The task is to determine the share of In replaced by Ga at which the density of ScInN2 (P3m1) reaches 5.207 g/cm³, within 0.050 g/cm³. This is addressed by calculations with PBEsol in VASP. Only the following settings can be evaluated: 0, 33.3, 66.7 and 100 %.

An initial run is made at 100 % and gives 4.639 g/cm³. With the first run at the limit of the range giving too low a value, the remaining settings all lie on one side of it. Of these, 33.3 % is taken next. The result is 5.107 g/cm³. The direction was correct but the step too short. Continuing to 0 % gives 5.369 g/cm³. No setting is found. The target of 5.207 g/cm³ falls between the results of 0 % and 33.3 %, which are adjacent settings, and neither is within the tolerance. The result for 33.3 %, 5.107 g/cm³, is the closer of the two. Linear interpolation gives about 21 % as the setting that would meet the target.